# Setting the lattice parameter a of W4MoN5 (Cm) by varying the pressure

Using PBE in VASP, we search for the pressure at which the lattice parameter a of W4MoN5 (Cm) equals 12.5331 Å, give or take 0.0050 Å. Calculations are available only at 0, 4, 8 and 12 GPa, so the answer has to be one of these settings.

A first calculation at 12 GPa yields 12.5022 Å. 8 GPa is the next choice: the value is too low, and pressure usually shortens the lattice parameters. It yields 12.5364 Å.

This is within the tolerance, so the search ends here. For the record, interpolating between the runs gives about 8.39 GPa as the setting for exactly 12.5331 Å.